# Finding the strain along [110] under uniaxial stress at which FePd6Pt (P4/mmm) reaches a set mean nearest-neighbour distance

At which strain along [110] under uniaxial stress does the mean nearest-neighbour distance of FePd6Pt (P4/mmm) reach 2.729 Å, within 0.001 Å? We answer this with SevenNet-0 calculations in SevenNet. Only the settings 0, +1.2, +2.4 and +3.6 % are available, so the search is limited to these values.

We start at 0 % and get 2.734 Å.
The value from the first run, made at the extreme setting, is too high. With only one direction left, we take +2.4 % next. The result is 2.729 Å.
This is within the tolerance, so the search ends here.